### The volume per atom of Ga2InSb2As (I-4m2) as a function of strain along [100] under uniaxial stress

At what strain along [100] under uniaxial stress would the volume per atom of Ga2InSb2As (I-4m2) reach 28.49 Å³, within 0.01 Å³? Calculations with PBEsol in Quantum ESPRESSO were used to find out. Only a fixed set of settings was available for the simulations: -0.5, 0, +0.5 and +1 %.

The search began at 0 %, which gave 28.36 Å³. The value so far was too low. Since stretching a crystal usually gives it more volume, the next run used +1 %, which gave 28.48 Å³. The value was within the tolerance of the target, which ended the search after two runs.